Among 9 crystals that contain arsenic, a crystal is sought whose minimum direct gap is 0.373 eV, to within 0.050 eV. For this purpose the minimum direct gap is calculated candidate by candidate with PBEsol using Quantum ESPRESSO 7.5.

From earlier calculations, the volume per atom is known for each of the candidates. The table below gives these values.

| candidate | volume per atom (Å³) |
|---|---|
| Al3Ga3As2P4 (Pmm2) | 21.083 |
| In6AsP5 (C222) | 25.786 |
| Mg6As3P (R-3m) | 22.878 |
| Ga6AsP5 (C222) | 20.474 |
| Ga4SbAsP2 (Cm) | 22.607 |
| Al2BAsP2 (I-4m2) | 17.952 |
| Al2AsN (Cm) | 15.581 |
| AlGa3AsP3 (Cm) | 20.798 |
| Na2NbAsO6 (R32) | 13.996 |

For crystals that contain arsenic, a larger volume per atom has mostly been found to go with a smaller minimum direct gap in earlier results, and the choice of the next candidate is guided accordingly. A value of 1.392 eV results for Ga6AsP5, the first candidate. Since the value exceeds the target, a candidate with a larger volume per atom is chosen, namely In6AsP5 (25.786 Å³). The calculation yields 0.386 eV. Since this value lies within the tolerance, the crystal is identified as the one that was sought, two runs having been made in all.